Which of 13 crystals that contain gallium has an elastic constant C13 of 53 GPa, within 4 GPa? We calculate the elastic constant C13 one candidate at a time with PBE in VASP 6.6.1.

Earlier work has given us the formation energy for all candidates, shown in the following table.

| candidate | structure | formation energy (eV/atom) |
|---|---|---|
| AlGaIn2As4 | P-42m | -0.31 |
| Ga3AlN4 | P3m1 | -0.70 |
| ScAl2GaN4 | P4mm | -1.01 |
| GaIn2Sb2P | P3m1 | -0.13 |
| GaP | wurtzite | -0.41 |
| Ga2CS | R3m | -0.05 |
| YGaN2 | P-4m2 | -0.79 |
| LaYGa2O6 | P-3m1 | -2.65 |
| GaBP2 | P-4m2 | -0.19 |
| Sc2GaN3 | I4/mmm | -1.23 |
| GaIn2P3 | P3m1 | -0.27 |
| GaBi | P4/mmm | 0.08 |
| AlGa4P5 | I-4m2 | -0.46 |

Among crystals that contain gallium, a higher formation energy has mostly gone with a lower elastic constant C13 in earlier results, which helps us decide what to try.

First up is Sc2GaN3. Its elastic constant C13 is 131 GPa. Since the result is above the target, we pick a crystal with a higher formation energy, namely Ga2CS (-0.05 eV/atom). It gives 27 GPa. Linear estimate from the last two results: a formation energy of about -0.34 eV/atom. The nearest remaining candidate is AlGaIn2As4, with -0.31 eV/atom, and it gives 36 GPa. The last two results, joined by a straight line, call for a formation energy of about -0.80 eV/atom. We take YGaN2, the nearest remaining match at -0.79 eV/atom, and get 107 GPa. A straight line through the last two results puts the target at a formation energy of about -0.42 eV/atom. Of the crystals left, GaP comes nearest, at -0.41 eV/atom, and gives 30 GPa. A linear estimate from the last two results points to a formation energy near -0.52 eV/atom. Among those left, AlGa4P5 is closest with -0.46 eV/atom, and its result is 54 GPa. That lies close enough to 53 GPa, so this is the crystal the search was meant to find.